**Searching crystals of four elements for a given minimum direct gap**

Among 10 crystals of four elements, I looked for one with a minimum direct gap of 0.424 eV to within 0.100 eV, running optB88-vdW in SIESTA on one candidate after the other.

The mean nearest-neighbour distance of each candidate is already known from earlier calculations:

| candidate | structure | mean nearest-neighbour distance (Å) |
|---|---|---|
| Cd5TeSe2S2 | I-4m2 | 2.65 |
| InBSbP | R3m | 2.23 |
| Zn2AlPN4 | I-4 | 1.80 |
| ZrHfSeS3 | P3m1 | 2.59 |
| Ge2SbAsTe5 | P3m1 | 3.01 |
| LaScAl2O6 | P-3m1 | 1.95 |
| CaTi2SnO6 | P4mm | 1.99 |
| Mg2ZnCdO4 | P4/mmm | 2.22 |
| Y6ScInN8 | P2/m | 2.40 |
| NaLiAl2Se4 | C222_1 | 2.48 |

The choice follows a trend seen in earlier results for crystals of four elements: those with a larger mean nearest-neighbour distance mostly have a smaller minimum direct gap.

I started with Mg2ZnCdO4 and got a minimum direct gap of 2.125 eV. Too high. The next candidate is Cd5TeSe2S2, whose mean nearest-neighbour distance is larger at 2.65 Å, and it gives 0.412 eV. With this result inside the tolerance, the search is complete after two runs.